Screening crystals of three elements for a given band gap

The aim is to find, among 11 crystals of three elements, a crystal whose band gap is 7.013 eV within 0.200 eV. Each candidate is calculated in turn with DD-r2SCANH in VASP 6.6.1. The calculations start from structures already relaxed with r2SCAN+rVV10. The mean atomic mass of each candidate is already known:

| candidate | structure | mean atomic mass (u) |
|---|---|---|
| MgSn3O4 | Amm2 | 56 |
| Ge2SeS | Pmc2_1 | 64 |
| Ge3Te2Se | P3m1 | 92 |
| Si3SnO6 | R-3 | 30 |
| HCCl2 | P2_1/c | 21 |
| GaB2N3 | Amm2 | 22 |
| Pb3Te2Se | P-3m1 | 159 |
| W3Te2S4 | P1 | 104 |
| SnHCl2 | P2_1/c | 48 |
| GePb5O8 | P-1 | 88 |
| ZnSn3O4 | Amm2 | 61 |

Within crystals of three elements, mean atomic mass and band gap mostly move in opposite directions in earlier results, with a higher mean atomic mass giving a smaller band gap. This guides which candidate comes next. The first calculation, for ZnSn3O4, gives 1.689 eV. The value falls short, so the next candidate has a lower mean atomic mass: HCCl2 (21 u), giving 8.736 eV. A linear estimate puts the target near a mean atomic mass of 31 u, so Si3SnO6, the nearest remaining at 30 u, comes next. The result is 2.449 eV. The last two results, joined by a straight line, suggest a mean atomic mass of about 23 u. Among the remaining crystals, GaB2N3 at 22 u is closest. It gives 5.268 eV. After four runs, the search ends without a match. The results and the search rule point to a mean atomic mass between 21 u and 22 u, and none of the remaining untried candidates lies in that range. The closest was HCCl2, with 8.736 eV.